Using PBEsol in VASP, we look for the biaxial strain in the (010) plane that brings the minimum direct gap of Al2GaInO6 (Cm) to 2.89 eV, with a tolerance of 0.01 eV. The available settings are limited to -3, -1.5, 0, +1.5 and +3 %.

Our first try is at 0 %, which gives 2.81 eV. Too low so far. To see which way the value moves, we make a second run at −1.5 %, which gives 2.89 eV. This is close enough to the target, and no further runs are needed.